**Setting the band gap of YGa3In2N6 (P3m1) by adjustment of the biaxial strain in the (0001) plane**

For YGa3In2N6 (P3m1), the aim is a band gap of 1.609 eV, within 0.003 eV, and the quantity to be varied is the biaxial strain in the (0001) plane. The calculations were carried out at the HSE06@PBE level in GPAW. The crystal structures had previously been relaxed with PBEsol. Calculations are, however, available only at -1.5, -0.75, 0, +0.75 and +1.5 %, so the answer must be drawn from these settings alone.

We begin at 0 %, which gives 1.594 eV. This is too low, and a single run does not show in which direction to proceed, so a second run is made at -1.5 %. It gives 1.619 eV. A straight line through the last two runs reaches the target at about -0.90 %. The nearest available setting is -0.75 %, which gives 1.611 eV. With the target met to within the tolerance, nothing further is required.